# Ti2AlO4 (spinel): choosing the pressure to reach a target mean nearest-neighbour distance

This section describes a search: at which pressure does the mean nearest-neighbour distance of Ti2AlO4 (spinel) come to 1.847 Å, within 0.002 Å? The calculations were done with PBEsol, using VASP 6.6.1. Keep in mind that calculations can be run only at 0, 3, 6, 9 and 12 GPa, so the answer has to be one of these settings.

Our starting point is 0 GPa, which gives 1.855 Å.

The result so far is too high, and pressure usually brings the atoms closer together. On that basis the search continues with 6 GPa, which returns 1.840 Å.

A straight line through the last two runs reaches the target at about 3.2 GPa. The nearest available setting is 3 GPa, which gives 1.847 Å.

This is within the tolerance, so the search ends here.